The goal is the biaxial strain in the (001) plane at which RuO2 (rutile) has a density of states near the Fermi level of 0.521 states/eV per atom, to within 0.007 states/eV per atom. Each run uses PBE in VASP. The structures were relaxed beforehand with PBEsol. Calculations can be done for -2.4, -1.2, 0, +1.2 and +2.4 % and for no other setting.

We start at 0 % and get 0.571 states/eV per atom.

That is too high. One run does not show which way to go, so we try -2.4 %. This gives 0.526 states/eV per atom.

The target is 0.521 states/eV per atom, and this result lies within the tolerance. We stop here.